The ionisation energy of films that contain oxygen and a search for a chosen value

Suppose we want a crystal with an ionisation energy of 4.6 eV, give or take 0.1 eV, among 11 films that contain oxygen. We calculate the ionisation energy of the candidates one by one with RPBE, using VASP. Keep in mind that a different method, PBEsol, was used to relax the crystal structures before these calculations were done. The table below lists the band gap for each candidate, taken from earlier calculations.

| candidate | crystal structure | film | band gap (eV) |
|---|---|---|---|
| YScO3(100) | C2/m | 11.6 Å | 3.81 |
| Hf3W2O10(001) | – | 8 Å, W at the surface | 0.34 |
| Zr2Hf3O10(001) | – | 8 Å, Zr at the surface | 3.03 |
| Mg3ZnO4(010) | C2/m | 6.0 Å | 1.56 |
| ScAlO3(11-20) | R3c | 7.6 Å | 3.82 |
| Hf3Ge2O10(001) | – | 8 Å, Ge at the surface | 2.67 |
| Ti5S2O8(001) | – | 12 Å, S at the surface | 0.97 |
| Cu2O(111) | Pn-3m | 9.8 Å | 0.57 |
| ZrO2(110) | I4_1/amd | 4.2 Å | 2.76 |
| TiGe2O6(001) | C2 | 17.3 Å | 3.68 |
| NbGaO4(100) | C2/m | 6.0 Å | 3.65 |

To choose among the candidates, we relied on a trend seen in earlier results for films that contain oxygen: a larger band gap mostly goes with a higher ionisation energy.

Our first choice is Hf3Ge2O10(001), with a calculated ionisation energy of 6.9 eV. This is too high, so we next take a crystal with a smaller band gap: Hf3W2O10(001), whose band gap is 0.34 eV. It gives 3.7 eV. The last two results define a straight line, which meets the target at a band gap of about 1.00 eV. Of the remaining candidates, Ti5S2O8(001) with 0.97 eV is nearest to this, and it gives 6.8 eV. Drawing a straight line through the last two results, we expect the target near a band gap of 0.52 eV. The closest remaining candidate is Cu2O(111) (0.57 eV), which yields 4.6 eV. The crystal Cu2O(111) meets the target with 4.6 eV, after four runs.